Crystals that contain silicon: identification of a crystal with a target band gap

This section searches 11 crystals that contain silicon for a band gap of 7.306 eV, within 0.200 eV. Calculations are done individually with VASP, using r2SCANh. The crystal structures had been relaxed with PBEsol before these calculations. The table below gives the mean atomic mass for each candidate.

| candidate | mean atomic mass (u) |
|---|---|
| SiGe3 (Pmn2_1) | 61.5 |
| SiO2 (P4_2/mnm) | 20.0 |
| ScInSi2O7 (C2/c) | 29.8 |
| HfSiC2 (R3m) | 57.6 |
| SiGeSn2O8 (Cmmm) | 38.8 |
| HfPtSi (Pnma) | 133.9 |
| TiSiO4 (F-43m) | 23.3 |
| Si2Ge (P3m1) | 42.9 |
| ScInSi2O7 (C2) | 29.8 |
| SiGe6Sn (Pm) | 72.8 |
| Si2Ge (Imm2) | 42.9 |

Among crystals that contain silicon, a higher mean atomic mass has mostly been found together with a smaller band gap in earlier results. This trend is used to select candidates.

The search starts with Si2Ge (Imm2), which gives 1.190 eV. Since the value is below the target, TiSiO4 is chosen next for its lower mean atomic mass of 23.3 u. It yields 5.495 eV. Below target. Next is SiO2, with a lower mean atomic mass (20.0 u). Result: 7.331 eV. Result: SiO2, with 7.331 eV. The target of 7.306 eV is met after three runs.